This search fixes the strain along [11-20] under uniaxial stress for which GaSb (wurtzite) reaches a mean nearest-neighbour distance of 2.6807 Å, give or take 0.0005 Å. Calculations: SevenNet-0, SevenNet. The setup allows runs at -1.5, -1, -0.5 and 0 % and at no other settings.

We begin with 0 %, which yields 2.6909 Å. The current value is too high. Because stretching a crystal usually moves its atoms apart, the search continues with -1 % and gets 2.6840 Å. A straight line through the last two runs reaches the target at about -1.48 %. The nearest available setting is -1.5 %, and it gives 2.6809 Å. The result falls within the tolerance, and the search ends.

Here are the runs from this entry, in the order they ran.

```
strain (%),mean nearest-neighbour distance (Å)
0,2.6909
-1,2.6840
-1.5,2.6809
```